The biaxial strain in the (001) plane at which the volume per atom of NaGa4 (I4/mmm) comes to 20.529 Å³, within 0.080 Å³, is sought. Calculations were performed with PBE in SIESTA 5.4.2. No settings other than -3.6, -2.4, -1.2 and 0 % were considered in the calculations.

At −2.4 %, the first run yields 20.265 Å³. The next run used 0 %, which gave 21.061 Å³. This setting was chosen on the side indicated by physics, since stretching a crystal usually gives it more volume and the preceding value was too low.

The last two runs, joined by a straight line, place the target at about −1.6 %. At −1.2 %, the nearest setting available, 20.675 Å³ is obtained. The closest result, 20.675 Å³, was obtained with −1.2 %, but it lies outside the tolerance, as does the result for the other neighbouring setting. Of the two settings, −2.4 % and −1.2 %, neither reaches 20.529 Å³, which lies between their results. Linear interpolation gives about −1.6 %.